**Finding the biaxial strain in the (001) plane that gives Zn2SeS (P-4m2) the wanted volume per atom**

At what biaxial strain in the (001) plane does the volume per atom of Zn2SeS (P-4m2) come to 21.326 Å³, within 0.020 Å³? This is settled by calculations with VASP 6.6.1 using r2SCAN. Because runs can be performed only at 0, +0.75, +1.5 and +2.25 %, the discussion that follows is confined to these settings.

The opening run is made at 0 % and returns 21.082 Å³.

The result so far was too low, and since stretching a crystal usually gives it more volume, the next run used +1.5 %, which gave 21.320 Å³. The result is therefore close enough to the target, and the search concluded after two runs.